**Choosing the biaxial strain in the (110) plane at which K3Ta2NbO9 (P4/mmm) attains a required density**

We want the biaxial strain in the (110) plane at which K3Ta2NbO9 (P4/mmm) has a density of 6.176 g/cm³, within 0.010 g/cm³. To find it, runs are made with PBEsol in GPAW 26.7.0. Runs are possible at -1, 0, +1 and +2 % and at no other settings.

The first run, at 0 %, gives 6.253 g/cm³. As things stand the result is too high. We know that stretching a crystal usually lowers its density, and this points towards +2 %. That setting gives 6.088 g/cm³.

Drawing a straight line through the last two results, we expect the target at about +0.9 %. The nearest setting we can use is +1 %. It gives 6.170 g/cm³. Since this is close enough to 6.176 g/cm³, the search ends at this point.